# Determination of the biaxial strain in the (0001) plane at which GaInS3 (R3c) attains a target strain normal to the plane

The question addressed here was at which biaxial strain in the (0001) plane the strain normal to the plane of GaInS3 (R3c) would equal -1.10 % to within 0.20 %. It was answered with SevenNet-l3i5+D3(BJ) calculations in SevenNet 0.13.0. The grid of settings comprised -3, -1.5, +1.5 and +3 % only.

A first calculation was made at -3 % and gave 2.45 %. The result was too high. It is known that a crystal that is stretched in a plane usually gets thinner across it. The search therefore moved to +1.5 %, and this run gave -1.09 %. This was within the tolerance, and the search ended.